Setting the volume per atom of W2MoSi6 (C222) by varying the strain along [100] under uniaxial stress

At which strain along [100] under uniaxial stress does the volume per atom of W2MoSi6 (C222) reach 13.654 Å³, within 0.020 Å³? Runs with MACE-MPA-0 in MACE answer this. The available settings are 0, +1.5, +3 and +4.5 %. No other setting can be run.

At +4.5 %, the first calculation gives 13.767 Å³.

It is known that stretching a crystal usually gives it more volume. Because the current value is too high, the next run used +3 % and obtained 13.643 Å³. This is within the tolerance. The search is complete after two runs.